Cd2TeSe (Cm): matching a target density through the biaxial strain in the (001) plane

The task was to find the biaxial strain in the (001) plane that brought the density of Cd2TeSe (Cm) to 5.71 g/cm³, within 0.01 g/cm³. Each run was a PBEsol calculation done in the unnamed plane-wave code. We could only run calculations at -2, -1, 0, +1 and +2 %, so we limited the search to these settings.

We began with a run at 0 %, which gave 5.77 g/cm³. At this point the value was too high. We knew that stretching a crystal usually lowers its density, so we chose +1 % as the next setting, on the side that this pointed to. It gave 5.70 g/cm³. The value lay within the tolerance, and the search was complete after two runs.